The transverse speed of sound of LiAlGe (half-Heusler) is to be brought to 3.735 km/s, within 0.050 km/s, by adjusting the share of Ge replaced by Si. Each setting is calculated with PET-OMAD-S using UPET. Calculations are available only at the following settings: 0, 25, 50, 75 and 100 %.

The first setting tried is 25 %, and the value there is 3.883 km/s. That exceeds the target, but one point alone does not indicate which way to go. A second run at 75 % gives 4.573 km/s. The change was in the wrong direction. Going to the other side, to 0 %, gives 3.613 km/s. The target of 3.735 km/s is bracketed by the neighbouring settings 0 % and 25 %, but neither result lies within the tolerance. The closest is 0 %, which gives 3.613 km/s. A linear interpolation between the two results suggests that the target would be reached at around 11 %. No setting is therefore selected.

The table below lists every run described above, in the order in which it was carried out.

```
share replaced (%)  transverse speed of sound (km/s)
25                                             3.883
75                                             4.573
0                                              3.613
```